A search over films with (100) faces for a chosen value of ionisation energy

We have 10 films with (100) faces and want one with an ionisation energy of 7.4 eV, allowing 0.2 eV. Calculations with HSE06@PBE in GPAW are made for one candidate at a time. Before these calculations, the structures were relaxed with a different method, PBE. Below is the band gap of each candidate, taken from earlier calculations.

```
candidate,crystal structure,film,band gap (eV)
GaIn2P3(100),I-4m2,8.2 Å,1.903
ZrGeO4(100),Cmmm,13.2 Å,2.709
SiGe(100),Pmma,"7.9 Å, H-capped",1.894
MgH2(100),rutile,6.8 Å,4.322
Te5Se(100),C2,5.8 Å,0.418
SiGeO4(100),P2_1,8.8 Å,5.956
ZrO2(100),I4_1/amd,10.1 Å,5.665
AlGa4P5(100),Imm2,3.9 Å,2.712
LiP5(100),Pna2_1,10.5 Å,1.307
TaNbO5(100),Pmn2_1,9.6 Å,4.072
```

To choose the next candidate, we use a trend seen in earlier results for films with (100) faces: where the band gap is larger, the ionisation energy is mostly higher as well.

1. The first candidate is GaIn2P3(100), and its ionisation energy comes out as 5.6 eV.
2. We fall short of the target, so the next candidate is TaNbO5(100), with a larger band gap of 4.072 eV. Its result is 7.4 eV.

This crystal meets the requirement, which completes the search.